A search was made among 10 crystals of space group P3m1 for an elastic constant C13 of 42.37 GPa, within 0.50 GPa, with each candidate calculated in turn using r2SCAN in VASP. Previously calculated values of the mean nearest-neighbour distance for the candidates were as follows.

```
candidate  mean nearest-neighbour distance (Å)
InBSbN                                  1.9009
Hg4TeSe2S                               2.6618
AlGaInAs3                               2.4793
YGaN2                                   2.0263
AlB2As3                                 2.1322
Ge3TeSeS                                2.6536
In3SbP2                                 2.5988
Hg4TeSe3                                2.7026
GaIn2As3                                2.5469
Al2InP3                                 2.3910
```

Among crystals of space group P3m1, a larger mean nearest-neighbour distance had been found mostly to go with a lower elastic constant C13 in earlier results. The search made use of this trend. GaIn2As3 was calculated first, and its elastic constant C13 was found to be 33.03 GPa. To raise the result, a candidate with a smaller mean nearest-neighbour distance was selected, namely Al2InP3 (2.3910 Å). It gave 42.81 GPa. This result identified the crystal that had been sought, after two runs.